The question is which biaxial strain in the (100) plane gives SnBi (I-4m2) a minimum optical phonon frequency of 17.1 cm⁻¹, within 1.0 cm⁻¹. It is answered by calculations with PBEsol, carried out in the unnamed plane-wave code. Calculations are available only at the following settings: 0, +1.2, +2.4 and +3.6 %.

A first calculation at 0 % gives 41.5 cm⁻¹. The first run was made at a setting at one end of the range, and its value was too high, so only settings on one side remain. The next run therefore uses +1.2 %, which gives 39.6 cm⁻¹. Continuing in the same direction, the next run is made at +2.4 %, and gives 35.5 cm⁻¹. The last step went the right way but not far enough, so the next run is at +3.6 %. It gives 16.7 cm⁻¹. As this falls within the tolerance, the search is complete. By interpolation, the value would be exactly 17.1 cm⁻¹ at about +3.57 %.